Using PBEsol in GPAW 26.7.0, we calculate the density of one candidate at a time, looking among 10 crystals that contain vanadium for one that gives 5.637 g/cm³ within 0.200 g/cm³.

Here is the mean atomic mass of each candidate, known before the search begins.

| candidate | structure | mean atomic mass (u) |
|---|---|---|
| ScVAlAs | Pmn2_1 | 49 |
| LiLaVAs2 | Pmmm | 69 |
| VGa3 | Pm-3n | 65 |
| NbV4MoC6 | P-6m2 | 39 |
| Zr2NbVSi4 | Pmm2 | 55 |
| Ta2VC3 | P-6 | 75 |
| V2FeAu | P4/mmm | 89 |
| Ta2V3Si | P6_3/mmc | 90 |
| Ti2TaVSi4 | Pmm2 | 55 |
| NbVCr2O8 | Pmmm | 31 |

Earlier results tell us something helpful about crystals that contain vanadium: those with a higher mean atomic mass mostly have a higher density. We let this guide the search.

First up is Ta2V3Si, for which we obtain 10.461 g/cm³. The result is above the target. Following the rule of thumb, we move to a lower mean atomic mass and choose ScVAlAs (49 u), which gives 5.040 g/cm³. Too low. The next candidate should have a higher mean atomic mass, so we take Zr2NbVSi4, at 55 u, and get 5.721 g/cm³. The search ends with Zr2NbVSi4, at 5.721 g/cm³. That meets the target, and it needed three runs.